Using PBE in GPAW, we look for the pressure that brings the mean nearest-neighbour distance of FeNiPt2 (P4/mmm) to 2.655 Å, within 0.001 Å. We're limited here, because the only settings available for a run are 0, 1.5, 3 and 4.5 GPa.

First we try 0 GPa. That gives 2.673 Å.

The value so far is too high, and since pressure usually brings the atoms closer together, the next setting to try is 1.5 GPa, which gives 2.666 Å.

From the last two runs, a straight line suggests about 3.9 GPa. So 4.5 GPa is next, being the nearest we have, and it comes out at 2.654 Å.

That is close enough, and with three runs made the search is finished.